# Screening films that contain tin by their surface energy

Which of these 10 films that contain tin has a surface energy of 0.83 J/m², within 0.03 J/m²? The surface energy is calculated for one candidate at a time with PET-OMat-S in UPET. Earlier calculations give the mean nearest-neighbour distance for each candidate:

\begin{tabular}{lrrr}
\hline
candidate & crystal structure & film & mean nearest-neighbour distance (Å) \\
\hline
Sr2ZrSnO6(100) & P4/mbm & 11.6 Å & 2.138 \\
SnPb3Te2Se2(100) & C2/m & 21.6 Å & 3.043 \\
Si3Ge3SnC(010) & Cm & 5.7 Å & 2.204 \\
Li2AuSn(110) & F-43m & 9.1 Å & 2.720 \\
Si2GeSnC2(11-20) & P3m1 & 3.5 Å & 1.942 \\
Y2AlSi2Sn(010) & C2/m & 4.2 Å & 2.694 \\
AgSn2(111) & fluorite & 15.7 Å & 2.910 \\
CuAg2Sn(100) & Pmn2\_1 & 7.1 Å & 2.818 \\
Mg2Sn(111) & antifluorite & 3.9 Å & 2.880 \\
Mg2SiSnN4(100) & I-4 & 11.8 Å & 1.876 \\
\hline
\end{tabular}

For films that contain tin, the mean nearest-neighbour distance and the surface energy have mostly moved in opposite directions in earlier results. So we pick candidates with that in mind.

First up is AgSn2(111), with a surface energy of 0.34 J/m². The last result sits below the target. Next comes Y2AlSi2Sn(010), with its smaller mean nearest-neighbour distance of 2.694 Å, and it gives 0.94 J/m². By a linear estimate, the target needs a mean nearest-neighbour distance of about 2.734 Å. Among the remaining crystals, Li2AuSn(110) is closest at 2.720 Å. Its result is 0.61 J/m². The search stops here without a match. Going by the results so far and the rule behind the search, the crystal we want should have a mean nearest-neighbour distance between 2.694 Å and 2.720 Å, but none of the untried candidates falls in that range. The closest result was for Y2AlSi2Sn(010), at 0.94 J/m².